Ba3P2 (P-3m1): steering its volume per atom with the pressure

We look for the pressure that gives Ba3P2 (P-3m1) a volume per atom of 27.2 Å³, within 0.8 Å³, using r2SCAN calculations in the unnamed code. The available runs cover -2, -1, 0, 0.9, 2.1, 4.5, 9, 15, 22.5 and 30 GPa and nothing in between.

We start at 0 GPa and obtain 35.9 Å³. The value so far is too high. Since pressure lowers the volume per atom, the next setting to try is 15 GPa, which gives 27.7 Å³. This lies close enough to the target to end the search.